The task is to find, among 13 crystals of space group Pmc2_1, a crystal with a band gap of 3.6 eV, give or take 0.1 eV. We compute the candidates one by one with r2SCAN in VASP. Geometries were taken from an earlier relaxation with PBEsol.

The mean atomic mass of each candidate is already known:

\begin{tabular}{lr}
\hline
candidate & mean atomic mass (u) \\
\hline
Ge2SeS & 64.07 \\
HfTiSi2 & 70.63 \\
HfPtSi2 & 107.44 \\
BaSc2ZrO6 & 41.45 \\
ZrTiO4 & 33.85 \\
MgZnSe2 & 61.91 \\
GaAlAs2 & 61.64 \\
NbWO5 & 50.96 \\
GaAlN2 & 31.18 \\
ScAlN2 & 24.99 \\
NaHS & 18.69 \\
Pt2SiPb & 156.36 \\
ZnCdSe2 & 83.93 \\
\hline
\end{tabular}

Earlier results for crystals of space group Pmc2_1 show that a higher mean atomic mass mostly goes with a smaller band gap. This guides the choice.

The first candidate is ScAlN2. Its band gap comes out as 2.1 eV.

The value is below the target. We move to a lower mean atomic mass and try NaHS (18.69 u), which gives 3.6 eV.

The result meets the target of 3.6 eV, so this is our crystal.